## AlBN2 (Pmm2): density against pressure

The task is to find the pressure for which the density of AlBN2 (Pmm2) equals 2.783 g/cm³, allowing 0.010 g/cm³. Runs are done with r2SCAN+rVV10 in VASP 6.6.1. Only 0, 1.5, 3, 4.5 and 6 GPa can be run, and nothing else is available.

Starting at 0 GPa gives 2.544 g/cm³. The result is too low, and pressure raises the density. Moved to 1.5 GPa accordingly, which gives 2.639 g/cm³.

Moving on in the same direction to 3 GPa, since the last step fell short, gives 2.715 g/cm³. From a linear estimate the target lies at about 4.3 GPa. The run at 4.5 GPa, as near as is available, gives 2.781 g/cm³. Inside the tolerance, so search finished. Total: four runs.